### Setting the density of AlP (wurtzite) by varying the biaxial strain in the (0001) plane

The biaxial strain in the (0001) plane at which the density of AlP (wurtzite) reaches 2.489 g/cm³, within 0.004 g/cm³, is sought by calculations with LDA in CP2K. No settings other than -2.25, -1.5, -0.75 and 0 % were considered in the runs.

The first calculation, at 0 %, results in 2.405 g/cm³.
The result is too low, and stretching a crystal usually lowers its density. The next setting is therefore -1.5 %, for which 2.460 g/cm³ is obtained.
Linear estimation from the last two results gives about -2.29 %. At -2.25 %, the nearest setting available, 2.488 g/cm³ is obtained.
With this, the tolerance is satisfied. In total, three runs were made.